Screening films that contain aluminium for a target minimum direct gap

Among 10 films that contain aluminium, one with a minimum direct gap of 1.6 eV (tolerance 0.1 eV) is sought. Candidates are calculated one after the other with PBE in VASP 6.6.1. The table below gives the mean nearest-neighbour distance of the candidates, as obtained in earlier calculations.

```
candidate,crystal structure,film,mean nearest-neighbour distance (Å)
Al4InAs2P3(11-20),R3m,6.0 Å,2.3955
Al2GaIn2As5(11-20),R3m,6.3 Å,2.5272
AlIn4As4P(11-20),R3m,8.6 Å,2.5705
LiAlO2(11-20),R-3m,7.0 Å,1.8786
AlGaBiSb(11-20),R3m,4.5 Å,2.6812
Al2Ga3Sb5(100),I-4m2,8.8 Å,2.6815
AlGaIn2Sb4(010),Cm,6.8 Å,2.7397
Al2Ga2AsP3(11-20),R3m,3.9 Å,2.3230
Al4GeO8(001),C2/m,15.2 Å,1.8013
MgAl2N2(11-20),R-3m,7.6 Å,1.9285
```

For films that contain aluminium, previous results indicate that the minimum direct gap is mostly smaller where the mean nearest-neighbour distance is larger. This trend is used to choose candidates.

The search begins with Al4InAs2P3(11-20). Its calculated minimum direct gap is 0.5 eV.

That is below the target, so we choose LiAlO2(11-20), whose mean nearest-neighbour distance of 1.8786 Å is smaller. It gives 3.3 eV.

To bring the value down, we go to a larger mean nearest-neighbour distance. The candidate Al2Ga2AsP3(11-20), at 2.3230 Å, gives 2.1 eV.

The search ends here without a match. Based on the results so far and the rule that guided the search, the wanted crystal should have a mean nearest-neighbour distance between 2.3230 Å and 2.3955 Å, but none of the untried candidates falls in that range. The closest result came from Al2Ga2AsP3(11-20), at 2.1 eV.